## Screening of crystals of three elements by Young's modulus

This entry records a search among 12 crystals of three elements for one with a Young's modulus of 51.7 GPa, to within 2.0 GPa. Candidates are calculated one after another using Stillinger-Weber in LAMMPS. The candidates and their volume per atom, as obtained in earlier calculations, are as follows.

```
candidate         volume per atom (Å³)
Cd2HgS3 (Imm2)                    24.9
Hg3TeS2 (P3m1)                    27.6
Zn5Se4S (I-4m2)                   22.2
Cd3SeS2 (P3m1)                    25.8
Hg2TeS (P-4m2)                    29.1
Cd4Te3S (P-43m)                   31.5
Hg3SeS2 (I-4m2)                   26.1
Zn7Se2S5 (R3m)                    20.7
Cd6SeS5 (Cm)                      25.3
ZnCd3S4 (P-43m)                   23.5
ZnHg2Te3 (Imm2)                   31.8
Zn3Hg2Se5 (Imm2)                  24.8
```

Previous results for crystals of three elements point to an opposing tendency, namely that a larger volume per atom mostly accompanies a lower Young's modulus. This informs the choice.

The first calculation, for Hg2TeS, yielded 44.6 GPa. The value lies below the target. The next calculation was for Hg3TeS2, which has a smaller volume per atom (27.6 Å³), and the result was 47.7 GPa. A linear estimate from the last two results placed the target at a volume per atom of about 25.7 Å³. The nearest candidate left was Cd3SeS2 (25.8 Å³), which gave 93.1 GPa. Drawing a straight line through the previous two results pointed to a volume per atom of about 27.4 Å³. Among those left, Hg3SeS2 (26.1 Å³) was closest. Its result was 59.4 GPa. The search ends here without a match. On the results so far and the rule that guided the search, the wanted crystal should have a volume per atom between 26.1 Å³ and 27.6 Å³, yet none of the untried candidates falls in that range. The closest result was that of Hg3TeS2, at 47.7 GPa.